Question: at which biaxial strain in the (001) plane does the minimum direct gap of NbAlPb2O6 (P4/mmm) reach 1.299 eV, within 0.010 eV? Calculations with mBJ in VASP are used to answer it. Relaxation of the crystal structures had been carried out with PBE beforehand. Runs are available only at -1, 0, +1 and +2 %.

A first calculation at +2 % returns 1.263 eV.

Too low at the extreme setting means every candidate left lies on one side of it. The next run uses 0 % and returns 1.384 eV.

The next setting comes from a straight line through the last two runs, which hits the target at roughly +1.4 %. Nearest available is +1 %, with 1.319 eV.

No available setting meets the target. Neighbours +1 % and +2 % bracket 1.299 eV, yet both miss the tolerance. Closest: +1 %, at 1.319 eV. Linear interpolation puts the target at about +1.4 %.

Run log, in chronological order:

| strain (%) | minimum direct gap (eV) |
|---|---|
| 2 | 1.263 |
| 0 | 1.384 |
| 1 | 1.319 |